**Target effective electron mass in crystals that contain rubidium**

We look for an effective electron mass of 0.24 mₑ, within 0.03 mₑ, among 12 crystals that contain rubidium. Each candidate gets its own PBEsol calculation in CP2K. Before these calculations, the structures had been relaxed with r2SCAN. The band gap of every candidate has been calculated before. These values appear in the table.

| candidate | band gap (eV) |
|---|---|
| Rb2InAgCl6 (Fm-3m) | 0.783 |
| RbAsF6 (R-3) | 5.476 |
| Rb3Cr2Cl9 (P6_3/mmc) | 1.560 |
| Rb2Au2ICl5 (P1) | 0.551 |
| Rb2Au2I3Cl3 (P1) | 0.374 |
| Rb2YAgCl6 (Fm-3m) | 3.414 |
| Rb2AgSbCl6 (Fm-3m) | 1.119 |
| Rb4GeO4 (P-1) | 2.499 |
| Rb2Au2I5Cl (Cm) | 0.635 |
| RbAuI3 (C2/m) | 0.695 |
| Rb2SnBr6 (Fm-3m) | 1.127 |
| RbKNb2O6 (R3m) | 2.433 |

We rely on a trend seen in crystals that contain rubidium. There, the effective electron mass is mostly larger when the band gap is larger. The trend applies only to crystals that contain rubidium.

First comes Rb2YAgCl6. The calculated effective electron mass is 0.37 mₑ. Above target. We move to a smaller band gap and calculate Rb4GeO4, at 2.499 eV. This gives 0.37 mₑ. This is too high. The next candidate should have a smaller band gap. RbKNb2O6, at 2.433 eV, gives 0.90 mₑ. RbKNb2O6 does not follow the rule of thumb. Its result lies further from the target. The band gap is clearly not the only factor, and the search goes on. Since the result is too high, the next choice is Rb2Au2I5Cl, with a smaller band gap of 0.635 eV. The calculation gives 0.23 mₑ. The result matches the target within the tolerance. The search ends with this crystal after four runs.